**Matching a wanted density among crystals that contain oxygen**

Using PET-OMAD-S+D3(BJ) in UPET, we calculate the density of 12 crystals that contain oxygen one by one until one reaches 3.321 g/cm³ within 0.100 g/cm³. The mean atomic mass is available for all candidates:

```
candidate,mean atomic mass (u)
AlInO3 (P6_3/mmc),38
Ba2ZrTiO6 (Fm-3m),51
ZrTi2SnO8 (I-4),36
ZrHf2GeO8 (Amm2),54
CaSeO4 (I4_1/a),31
CO2 (Ima2),15
SnSO (P-4m2),56
Na2SrV4O12 (P4/nbm),28
Mg2Al3InO8 (Cm),27
Li2NbBiO6 (R3),41
BPO4 (I-4),18
AlGaIn2O6 (R3),42
```

The choice is guided by earlier results for crystals that contain oxygen: there, a higher mean atomic mass mostly means a higher density.

We start with ZrHf2GeO8. Its density comes out as 8.483 g/cm³. This is too high, so next is a crystal with a lower mean atomic mass: CO2, with 15 u. It gives 2.660 g/cm³. The last two results, joined by a straight line, point to a mean atomic mass near 19 u. Among those left, BPO4 at 18 u is closest, and it gives 2.813 g/cm³. A straight line through the last two results meets the target at a mean atomic mass of about 28 u, so we calculate Na2SrV4O12, the nearest remaining at 28 u, and get 3.300 g/cm³. With the target, 3.321 g/cm³, met, this is the crystal sought. The search ends after four runs.